We have 9 crystals of 5 elements and want the one whose bulk modulus is 146.84 GPa, give or take 5.00 GPa. Using PBEsol in VASP 6.6.1, we compute the bulk modulus candidate by candidate.

From earlier calculations we already know the formation energy of each candidate:

```
candidate      structure  formation energy (eV/atom)
ZnBeGeSnP4           I-4                     -0.1995
Ga2In2SbAs2P          Pm                     -0.1837
NaTiSnBiO6            R3                     -2.0701
ZrHf2Si4SnO16      P-4m2                     -3.0269
BaSrNbAlO6         F-43m                     -3.1205
AlGa2InSb3P           Pm                     -0.1106
BaSrZrTiO6          Pmm2                     -3.3091
Mg2Cd2Te2SeS        Pmm2                     -0.7458
NaSrLiGeS4           I-4                     -1.2297
```

For crystals of 5 elements, earlier results suggest a simple rule: a higher formation energy mostly means a lower bulk modulus. We follow it here.

Our first calculation, for ZrHf2Si4SnO16, gives 222.17 GPa.

Above the target, so we choose NaSrLiGeS4, whose formation energy of -1.2297 eV/atom is higher, and obtain 39.80 GPa.

A linear estimate from the last two results points to a formation energy of roughly -2.2845 eV/atom. The closest remaining candidate is NaTiSnBiO6, at -2.0701 eV/atom, which gives 142.26 GPa.

That matches 146.84 GPa within the tolerance, so this crystal is our answer.